Matching a wanted band gap within crystals that contain selenium

The goal is a crystal with a band gap of 0.67 eV. A deviation of up to 0.10 eV is accepted. There are 11 crystals that contain selenium to choose from. We calculate them one by one with GLLB-SC in GPAW 26.7.0. All structures were first relaxed with r2SCAN. The calculations here used those structures. The table below gives the known mean atomic mass of each candidate.

```
candidate   structure  mean atomic mass (u)
Cd5SnSeS5          Cm                  76.7
Sc2GaInSe6         R3                  74.8
MgZn2Se3         Imm2                  65.3
ZnCdSeS            Pm                  72.2
Pb2TeSe        P4/mmm                 155.2
Sr2SeS         P4/mmm                  71.6
ScTlSe2          R-3m                 101.8
Mg2TeSe         I-42d                  63.8
Pb3TeSe2         Immm                 151.2
Cd4Te2SeS       P-42m                 102.0
Cd3Te2Se         P31m                 111.9
```

Among crystals that contain selenium, earlier results link a higher mean atomic mass to a smaller band gap in most cases. This guides the search.

1. We start with ScTlSe2. The calculated band gap is 1.50 eV.
2. This lies above the target. We therefore try Cd4Te2SeS, whose mean atomic mass is higher, at 102.0 u. Its result is 1.20 eV.
3. The value exceeds the target. A higher mean atomic mass is called for. Cd3Te2Se has 111.9 u and gives 1.06 eV.
4. The result is too high. We turn to a higher mean atomic mass and choose Pb3TeSe2 (151.2 u). It yields 0.98 eV.
5. This is too high. So a crystal with a higher mean atomic mass is next: Pb2TeSe, with a mean atomic mass of 155.2 u. It gives 0.63 eV.

This is the crystal that was looked for. The search took five runs.